Which of 11 crystals that contain indium reaches a band gap of 4.34 eV within 0.20 eV? I address this with PBEsol calculations in FLEUR, one candidate after another. The geometries come from an earlier relaxation with r2SCAN, not from the method used for the properties.

Each candidate's mean atomic mass is known in advance, as listed in the following table.

```
candidate	structure	mean atomic mass (u)
InSnTe2	P4/mmm	122
GaInN2	P3m1	53
InF3	R-3c	43
AlIn3N4	C2/m	53
In4CuPd	P4/mmm	105
AlIn6Sb7	R3	112
GaInP2	R3m	62
GaInSbAs	P3m1	95
YInCO	P6_3mc	58
Ba2TaInO6	Fm-3m	67
ZnAlInTe2S2	C2	75
```

I guide the selection by a trend seen in earlier results for crystals that contain indium: a higher mean atomic mass mostly comes with a smaller band gap.

The first candidate is In4CuPd, for which I obtain 0.00 eV. The value lies below the target, so I select GaInN2, with a lower mean atomic mass of 53 u. I find 0.30 eV. The result falls short of the target. I therefore choose InF3, whose mean atomic mass is lower at 43 u, and obtain 4.15 eV. The value agrees with 4.34 eV within the tolerance, so this crystal is the answer to the search.